# Matching a target density of states near the Fermi level across films that contain cobalt

This page follows a search among 15 films that contain cobalt for a density of states near the Fermi level of 1.212 states/eV per atom, within 0.030 states/eV per atom. Each candidate gets its own PBE calculation in GPAW. For each candidate, we already know the mean nearest-neighbour distance from previous calculations. The table collects these values.

| candidate | crystal structure | film | mean nearest-neighbour distance (Å) |
|---|---|---|---|
| CoPtGe2(100) | Pmn2_1 | 3.6 Å | 2.43 |
| CoRh(11-20) | WC type | 6.6 Å | 2.48 |
| TaCo3(111) | Cu3Au type | 10.5 Å | 2.52 |
| CoAuGe2(100) | Pmn2_1 | 5.5 Å | 2.38 |
| Fe2CoNi(001) | Cmcm | 6.2 Å | 2.42 |
| CoCuSi2(010) | Pmc2_1 | 17.3 Å | 2.31 |
| CoNiSi4(110) | I4_1/amd | 7.6 Å | 2.33 |
| CoWP(001) | Pnma | 13.5 Å | 2.26 |
| GaCo(110) | – | 12 Å, Ga at the surface | 2.46 |
| FeCoNi2B2(110) | Fmm2 | 7.3 Å | 2.03 |
| Co2Ir(001) | C2/c | 4.2 Å | 2.49 |
| TiCoSi(100) | Pnma | 6.1 Å | 2.31 |
| CoNiMo2(110) | Pmmm | 4.3 Å | 2.48 |
| Co2CuSi3(111) | – | 12 Å, Cu at the surface | 2.30 |
| Al2CoNi(110) | Pmm2 | 6.5 Å | 2.43 |

We choose candidates using a trend from earlier results for films that contain cobalt: where the mean nearest-neighbour distance is larger, the density of states near the Fermi level is mostly higher.

Our first calculation, for CoNiSi4(110), yields 0.396 states/eV per atom. The result is too low. Next comes Co2Ir(001), whose mean nearest-neighbour distance is larger at 2.49 Å, and it yields 1.199 states/eV per atom. So this crystal is the one we look for, found after two runs.